# Matching a wanted bulk modulus within crystals that contain yttrium

Target: bulk modulus of 61 GPa ± 4 GPa among 12 crystals that contain yttrium. Candidates are calculated one by one with PET-OMat-S in UPET. Earlier calculations give the volume per atom of each candidate:

```json
[
  {"candidate": "YScAlGaN4", "structure": "Pm", "volume per atom (Å³)": 13.55},
  {"candidate": "Na3CaYSe4", "structure": "P-43m", "volume per atom (Å³)": 31.41},
  {"candidate": "YScSn", "structure": "I4/mmm", "volume per atom (Å³)": 26.69},
  {"candidate": "YRhAs", "structure": "I4_1md", "volume per atom (Å³)": 20.25},
  {"candidate": "YScGa2N4", "structure": "P2/m", "volume per atom (Å³)": 11.46},
  {"candidate": "YCd2Si2", "structure": "P-3m1", "volume per atom (Å³)": 22.49},
  {"candidate": "RbYMo2O6", "structure": "P4/mmm", "volume per atom (Å³)": 13.23},
  {"candidate": "Y6ScInN8", "structure": "C2/m", "volume per atom (Å³)": 14.11},
  {"candidate": "YTiGa", "structure": "P4/nmm", "volume per atom (Å³)": 21.77},
  {"candidate": "Y4Sc2InBN8", "structure": "Pm", "volume per atom (Å³)": 14.15},
  {"candidate": "YGa5N6", "structure": "Cm", "volume per atom (Å³)": 12.78},
  {"candidate": "Y2AlAg5", "structure": "R-3m", "volume per atom (Å³)": 20.41}
]
```

For crystals that contain yttrium, earlier results link volume per atom and bulk modulus: where the volume per atom is larger, the bulk modulus is mostly lower. This sets the order of the search. First candidate: YRhAs, bulk modulus 112 GPa. To bring the value down, Na3CaYSe4 is chosen for its larger volume per atom (31.41 Å³). Result: 34 GPa. From the last two results on a straight line, the target lies at about 27.55 Å³ in volume per atom. The run on YScSn (26.69 Å³) gives 61 GPa. This crystal meets the target within the tolerance. The search stops here.